We search 9 crystals of space group C2/m for a formation energy of -1.64 eV/atom, allowing 0.06 eV/atom. The formation energy of each candidate is computed separately with PET-OMat-S+D3(BJ) in UPET.

Known values of the volume per atom, from earlier calculations, are as follows:

```
candidate     volume per atom (Å³)
MgZnCl4                      21.59
Sc6Te7Se2                    27.68
BiSb3Te6                     32.47
Sb2Te3                       31.05
Sc3AlN4                      10.59
Bi2Sb4Te7Se2                 31.32
Sc2InN3                      11.71
Sn3Se4S2                     24.77
Bi4TeSe5                     29.25
```

In earlier results for crystals of space group C2/m, the volume per atom and the formation energy mostly rose together, with a larger volume per atom matching a higher formation energy. This informs which candidate comes next.

The calculation for Bi4TeSe5, the first candidate, yields a formation energy of -0.34 eV/atom. Too high. The next choice is Sc2InN3, whose volume per atom of 11.71 Å³ is smaller, and its result is -1.35 eV/atom. The result exceeds the target. We move to a smaller volume per atom and take Sc3AlN4 (10.59 Å³), which yields -1.87 eV/atom. Status: no match found. The rule guiding the search, together with the results so far, puts the required volume per atom between 10.59 Å³ and 11.71 Å³. None of the candidates not yet computed lies there. Closest result: Sc3AlN4, with -1.87 eV/atom.